### Locating a crystal with a given shear modulus among crystals of space group Pmm2

The search is among 12 crystals of space group Pmm2. The target is a shear modulus of 77.86 GPa, within 4.00 GPa. Calculations are made singly, with PET-OMat-S in UPET. The volume per atom of each candidate is known from earlier calculations. The values are listed below.

| candidate | volume per atom (Å³) |
|---|---|
| Na4Fe4As3P | 17.6 |
| AlGa2InSb4 | 31.6 |
| InTlPt10AsP | 16.7 |
| CaLaSn5Pb | 28.1 |
| Ni3Cu2AgGe2 | 12.9 |
| Mn2Fe3Pt3 | 12.4 |
| Nb4ZnAl6Ag2Si3 | 16.0 |
| Fe2Ni4PtIr | 12.2 |
| NbCo2Ru | 13.1 |
| TaNb3As2N2 | 14.4 |
| Rb2Li2SeS | 25.7 |
| TaNbP2 | 16.1 |

Earlier results are available for crystals of space group Pmm2. They show that those with a larger volume per atom mostly have a lower shear modulus, and the candidates are chosen accordingly. The first candidate is Fe2Ni4PtIr. Its shear modulus comes out as 96.58 GPa. The result is too high. A larger volume per atom is therefore sought. TaNb3As2N2 is chosen (14.4 Å³), and it gives 117.14 GPa. For TaNb3As2N2, the value moved the wrong way. The volume per atom is therefore not the only factor. The search goes on. Since the value is too high, the next candidate should have a larger volume per atom. We choose Na4Fe4As3P (17.6 Å³), which gives 28.27 GPa. A linear estimate points to a volume per atom of about 15.8 Å³. Among the remaining crystals, Nb4ZnAl6Ag2Si3 is closest (16.0 Å³). For it, 77.11 GPa is found. The target of 77.86 GPa is met by this crystal. The search stops here.